Candidates: 11 films with (100) faces. The minimum direct gap of each is calculated in turn with PBEsol in GPAW until one reaches 0.977 eV within 0.070 eV. Known mean nearest-neighbour distances of the candidates, from earlier calculations, are as follows.

```
candidate        crystal structure                    film  mean nearest-neighbour distance (Å)
LaNbSi2O8(100)               I-4m2                   6.9 Å                                1.738
NaGeNO(100)                 Pca2_1                  11.2 Å                                1.894
HfTiO4(100)                   P2_1                  14.6 Å                                1.960
TeSe5(100)                      C2                  10.5 Å                                2.470
HfSnO4(100)                   Cmmm                  13.6 Å                                2.025
KMg3Tl2Bi3(100)                  –  7 Å, Tl at the surface                                3.020
RbLiSe(100)                 P4/nmm                  11.4 Å                                2.805
Al2BP3(100)                  I-4m2                   3.6 Å                                2.108
ZnCl2(100)                  Pna2_1                  12.8 Å                                2.211
GaIn2SbAs2(100)               Imm2                   8.6 Å                                2.549
AgP2(100)                   P2_1/c                  11.3 Å                                2.272
```

Guide for films with (100) faces: a larger mean nearest-neighbour distance mostly means a smaller minimum direct gap, according to earlier results.

Candidate 1: Al2BP3(100). Result: 1.599 eV. The result is above the target, so the next candidate has a larger mean nearest-neighbour distance: TeSe5(100), at 2.470 Å. It gives 0.871 eV. The last value is too low. Moving to a smaller mean nearest-neighbour distance, the next candidate is AgP2(100), with 2.272 Å. It gives 0.986 eV. This is the crystal sought, and the search ends.